Target: a mean nearest-neighbour distance of 2.415 Å for Ti7NiSi8 (Cm), within 0.003 Å. Setting: biaxial strain in the (001) plane. Method: PBE in VASP. Calculations are available only at -4.5, -3, -1.5 and 0 %.

At −4.5 %, the result is 2.397 Å. The current result is too low. It is known that stretching a crystal usually moves its atoms apart. The search therefore moves to −3 %, which gives 2.416 Å. The target is reached at −3 %, with 2.416 Å. In total, we made two runs.